I looked for the biaxial strain in the (010) plane at which SiGeSn2O8 (Cmm2) has a mean nearest-neighbour distance of 1.8969 Å, allowing 0.0020 Å either way, using PBEsol in VASP. Runs are possible only at the following settings: -1.5, 0, +1.5 and +3 %.

A first run at +3 % gave a value of 1.9022 Å. With the result too high, I relied on the fact that stretching a crystal usually moves its atoms apart. That points towards 0 %, which gave 1.8776 Å. The results at 0 % and +3 % bracket the target. The next run, at +1.5 % between them, gave 1.8901 Å. The target of 1.8969 Å falls between the results for the neighbouring settings +1.5 % and +3 %. Since neither result is within the tolerance, no setting qualifies. The best available is +3 %, with 1.9022 Å, and a linear estimate between the two results gives about +2.3 %.